Search over the biaxial strain in the (0001) plane for ZnCd4O5 (R-3m), target mean nearest-neighbour distance 2.2823 Å, tolerance 0.0010 Å. Method PET-OMAD-S, program UPET 0.3.1. Available settings for the runs: -0.8, 0, +0.8 and +1.6 %. No other values can be run.

At +1.6 % the first run gives 2.3025 Å. Current value: too high. Since stretching a crystal usually moves its atoms apart, the next setting is +0.8 %. Result: 2.2959 Å. A straight line through the last two runs reaches the target at about −0.85 %. Nearest available setting −0.8 %: 2.2827 Å. That meets the target 2.2823 Å within tolerance. Search stopped after three runs.